## The minimum direct gap of crystals of space group C2/c: a search for a wanted value

Using the unnamed code with PBEsol, we calculate the minimum direct gap of 10 crystals of space group C2/c one at a time, until one reaches 5.5 eV within 0.1 eV. The following table shows the mean atomic mass for all candidates, taken as known.

```
candidate  mean atomic mass (u)
LiNbO3                     29.6
Ca2In2O5                   43.3
CaCdSi2O6                  30.5
BaTiS4                     52.2
Pb3TeSe2                  151.2
NaMgAlSe3                  51.9
CO2                        14.7
AlInS2                     51.5
KSbS2                      56.2
Sc2AlN3                    26.5
```

For crystals of space group C2/c, earlier results suggest a simple trend: the mean atomic mass and the minimum direct gap tend to move in opposite directions, so a higher mean atomic mass mostly means a smaller minimum direct gap. We let this trend guide the search.

The first candidate is AlInS2, and its minimum direct gap comes out as 0.8 eV. This is too low, so we turn to a crystal with a lower mean atomic mass: CO2, whose mean atomic mass is 14.7 u. It gives 5.6 eV. This crystal is the one we were looking for, so the search ends here.